At what biaxial strain in the (11-20) plane is the mean nearest-neighbour distance of AlGaO3 (R32) equal to 1.860 Å, within 0.002 Å? MACE-MPA-0 calculations in MACE give the answer. The search is limited to -3.6, -2.4, -1.2 and 0 %, as runs at other settings are not possible.

A run at 0 % yields 1.901 Å. So far the result is too high. Because stretching a crystal usually moves its atoms apart, the search moves to −2.4 %, which gives 1.874 Å. A linear estimate from the last two runs puts the target near −3.6 %. The closest setting, −3.6 %, gives 1.861 Å. This is within the tolerance of the target, so the search ends.